In2AsP (R3m): density as controlled by biaxial strain in the (0001) plane

The question addressed here is what biaxial strain in the (0001) plane gives In2AsP (R3m) a density of 5.02 g/cm³, to within 0.01 g/cm³. Each step is a calculation with MACE-MPA-0, carried out in MACE 0.3.16. The available settings are limited to -2, -1, 0, +1 and +2 %.

At 0 %, the starting point, the result is 4.96 g/cm³. The value so far is too low. Since stretching a crystal usually lowers its density, the next run used -1 %, which gave 5.02 g/cm³. This is within the tolerance of the target, so the search ends here.